The aim is to find the biaxial strain in its plane at which NbWSe2S2 (single layer) has a density of states near the Fermi level of 0.58 states/eV per atom, to within 0.01 states/eV per atom. The runs use PBEsol in GPAW 26.7.0. Only the settings -0.75, 0, +0.75 and +1.5 % are available, so the search is limited to these values.

The first run, at 0 %, gives 0.61 states/eV per atom.

Too high so far. To learn which way to move, we add a run at +0.75 %, which gives 0.58 states/eV per atom.

This meets the target of 0.58 states/eV per atom within the tolerance. The search is complete.